**Finding the strain along [100] under uniaxial stress that gives SiO2 (C222_1) the wanted volume per atom**

The question is simple to state: what strain along [100] under uniaxial stress gives SiO2 (C222_1) a volume per atom of 15.98 Å³, to within 0.02 Å³? Calculations with PBE in Quantum ESPRESSO provide the answer. For this question, I am limited to -0.75, 0, +0.75 and +1.5 %.

I begin at 0 %, which gives 15.64 Å³.

My result is too low at this point. Since stretching a crystal usually gives it more volume, the next setting should be +1.5 %. It gives 15.97 Å³.

This result lies within the tolerance of the target value, so no further run is needed.